# Adjusting the biaxial strain in the (0001) plane to obtain the required strain normal to the plane in AgOsS3 (R3c)

The question addressed here is which biaxial strain in the (0001) plane gives AgOsS3 (R3c) a strain normal to the plane of -3.35 %, to within 0.30 %. Runs are carried out with PBE in VASP. Runs may be carried out at -2, -1, +1 and +2 %, and at no other settings.

Run one is made at +1 % and gives -1.81 %.

It is known that a crystal that is stretched in a plane usually gets thinner across it. With the present value too high, the search therefore moves to +2 %, which returns -3.52 %.

That lies within tolerance of the target of -3.35 %, and the search stops after two runs.

Interpolation between the results puts the setting for exactly -3.35 % at approximately +1.90 %.